To identify which of 11 crystals of space group Cmmm had a band gap of 1.09 eV within 0.10 eV, the candidates were calculated individually with MS2 in GPAW. The atomic positions and cell shapes were taken from an earlier relaxation with r2SCAN. Values of the mean atomic mass, already known for every candidate, are given in the table below.

| candidate | mean atomic mass (u) |
|---|---|
| TiSiO4 | 23 |
| Rb2Pt3Se2S2 | 109 |
| NbAl | 60 |
| YSc2InN4 | 44 |
| ZrSiO4 | 31 |
| SnSiO4 | 35 |
| Cu3Ir | 96 |
| TaAl | 104 |
| SiGeO4 | 27 |
| HfSi | 103 |
| CaCu2Pt3 | 125 |

Among crystals of space group Cmmm, a higher mean atomic mass had been found mostly to go with a smaller band gap in earlier results. The search made use of this trend.

1. Starting with SnSiO4, the calculation gave 2.67 eV.
2. Being too high, the result led to the choice of Cu3Ir, a crystal with a higher mean atomic mass of 96 u, which yielded 0.00 eV.
3. A straight line through the last two results put the target at a mean atomic mass of about 71 u. Of the candidates left, NbAl came nearest, at 60 u, and it gave 0.00 eV.
4. As the value fell short of the target, the next candidate was YSc2InN4, whose mean atomic mass was lower at 44 u. The result was 1.07 eV.

This result identified the crystal that had been sought, after four runs.